The question here is which biaxial strain in the (001) plane gives Ge2SiN4 (P2_1/m) a minimum direct gap of 3.64 eV, within 0.03 eV, and we settled it with LAK calculations in VASP. We took structures that had already been relaxed with PBE. Calculations are available only at -3, -1.5, 0, +1.5 and +3 %, so the answer is limited to these settings.

The first run, at -3 %, gives 3.78 eV. With the first run at an extreme setting giving too high a value, there was only one way to go, and -1.5 % was run next, giving 3.73 eV. A linear estimate from the last two runs points to about +1.2 %. We used +1.5 %, as near to this as possible, and found 3.45 eV. The last two runs, joined by a straight line, suggest roughly -0.5 %, and the nearest setting we could use, 0 %, yields 3.62 eV. That is close enough to the target, 3.64 eV, and the search stops here after four runs.